The search described below seeks the share of Ag replaced by Na at which LiAgS (half-Heusler) has a volume per atom of 18.140 Å³, within 0.090 Å³, with every run done with PBE in GPAW 26.7.0. Runs are available at 0, 25, 50, 75 and 100 % and at no other settings, which means the setting in question can only be one of these.

The first run, at 25 %, gives 18.523 Å³. As the result is too high and the direction of change is not yet known, the next run is placed at 0 %, which yields 18.146 Å³. That is close enough to 18.140 Å³ to fall within the tolerance, and no further runs were needed.